Search among crystals that contain silicon for a given electronic permittivity

The search is for a crystal among 13 crystals that contain silicon whose electronic permittivity is 7.7 within 0.3. Calculations with r2SCAN in the unnamed code are done for one candidate at a time.

The following table lists the previously calculated band gap of each candidate.

```
candidate,band gap (eV)
LiGaSiSe4 (I-4),3.122
Zr2SiGeO8 (I-4m2),5.237
ThSiO4 (I4_1/amd),5.616
Lu2Si2O7 (P2_1/m),5.703
MgSiP2 (I-42d),1.617
GeSiC2 (P3m1),2.647
MgCdSi2As4 (I-4),1.607
BeAl2SiN4 (I-42m),4.041
Zn2Si2AsP3 (C2),1.492
SiO2 (I-42d),6.569
ZrSi5N8 (R-3m),2.162
AlAgSiS4 (I-4),3.355
Hf3SiO8 (Immm),3.333
```

The choice was guided by a trend seen in earlier results for crystals that contain silicon: a larger band gap mostly comes with a lower electronic permittivity.

1. The first candidate is Hf3SiO8, for which an electronic permittivity of 4.3 is obtained.
2. To bring the result up, Zn2Si2AsP3 was tried, having a smaller band gap of 1.492 eV. It gives 9.8.
3. A straight line through the last two results puts the target at a band gap of about 2.195 eV. Of the remaining candidates, ZrSi5N8 comes nearest (2.162 eV), and it gives 5.9.
4. From a straight line through the two most recent results, a band gap of about 1.853 eV is expected to meet the target. MgSiP2, with 1.617 eV, is nearest among those left and yields 7.7.

This crystal is thus the one that was sought, found after four runs.